Finding the biaxial strain in the (111) plane that gives Nb3Sb (Pm-3n) a chosen volume per atom

Which biaxial strain in the (111) plane gives Nb3Sb (Pm-3n) a volume per atom of 18.643 Å³, to within 0.030 Å³? PET-OMat-S runs in UPET settle this. Runs are possible only at the following settings: -2, -1, 0, +1 and +2 %.

Starting at 0 %, the result is 18.810 Å³. −2 % is chosen next, because the value is too high and stretching a crystal usually gives it more volume. It gives 18.453 Å³. A linear estimate from the last two runs gives about −0.9 %. The next run uses the nearest setting, −1 %, and gives 18.638 Å³. That is within the tolerance. The search stops here, after three runs.

The runs above, listed in the order in which they were carried out:

| strain (%) | volume per atom (Å³) |
|---|---|
| 0 | 18.810 |
| −2 | 18.453 |
| −1 | 18.638 |